The task here is to pick out, from 11 crystals of space group C2/m, one with a density of 2.633 g/cm³ to within 0.200 g/cm³. The density is calculated one crystal after another, using PBE+D3(BJ) in the unnamed plane-wave code.

For reference, the mean atomic mass of each candidate, known beforehand:

\begin{tabular}{lr}
\hline
candidate & mean atomic mass (u) \\
\hline
ZrHf2Se6 & 102 \\
P2Se3 & 60 \\
As2S3 & 49 \\
Sb2S3 & 68 \\
Sc2Sb2Te3S3 & 81 \\
MgZnCl4 & 39 \\
Sb2Se3 & 96 \\
YCl3 & 49 \\
Sb2Te3 & 125 \\
Sb4Te3Se3 & 111 \\
P2S3 & 32 \\
\hline
\end{tabular}

Past results on crystals of space group C2/m point one way. A higher mean atomic mass usually comes with a higher density, and that helps decide what to try. First candidate: P2Se3. Its density comes out at 4.715 g/cm³. Too high. Going to a lower mean atomic mass, I picked P2S3 (32 u), which gives 2.813 g/cm³. So this crystal is the one, and no further candidates need checking.